The mean nearest-neighbour distance of HgCdSe2 (R3m) was to be brought to 2.599 Å, within 0.002 Å, by choice of the biaxial strain in the (0001) plane. The runs used Stillinger-Weber in LAMMPS. The set of settings was fixed in advance at -3, -2, -1 and 0 %, so runs could be made at these values only.

A first run at 0 % gave 2.623 Å.

So far the value had been too high. It is known that stretching a crystal usually moves its atoms apart. On that basis −1 % was chosen next, and it gave 2.612 Å.

From the last two runs, a linear estimate pointed to about −2.2 %. At −2 %, the nearest setting available, the result was 2.598 Å.

This was within the tolerance, and the search ended after three runs.